Which of 14 crystals that contain silicon has a mean nearest-neighbour distance of 1.9960 Å, within 0.0300 Å? We calculate the mean nearest-neighbour distance for one candidate at a time, using r2SCAN in VASP.

The mean atomic mass is already known for every candidate. It is listed below.

```
candidate        structure  mean atomic mass (u)
Ti2WSi2Ge4              C2                    70
VRuSi         half-Heusler                    60
SiGe3                   Cm                    61
TaNb3Si2C6            P3m1                    49
HfPtSi                Pnma                   134
NaLaSi2O6           P4/mmm                    31
HfVSi               P4/nmm                    86
TaVSi2                Pmmm                    72
Si3Ge5Sn2C10            C2                    40
Co2SiGe               P2_1                    55
HfSi2SnO8             Cmmm                    40
Si2N2O                Imm2                    20
NbSi3Ge2C2            Cmm2                    43
ZrSi5Ge2C4              R3                    35
```

Among crystals that contain silicon, a higher mean atomic mass has mostly gone with a larger mean nearest-neighbour distance in earlier results. This helps us decide which candidate to try.

1. We begin with HfVSi. Its mean nearest-neighbour distance comes out as 2.5923 Å.
2. That is too high, so next we pick a crystal with a lower mean atomic mass: NaLaSi2O6, at 31 u. It gives 1.9341 Å.
3. From the last two points, a straight line gives a mean atomic mass of about 36 u for the target. We pick ZrSi5Ge2C4, whose mean atomic mass of 35 u is nearest, and obtain 2.0043 Å.

We are now within the tolerance, so this is the crystal the search was meant to find.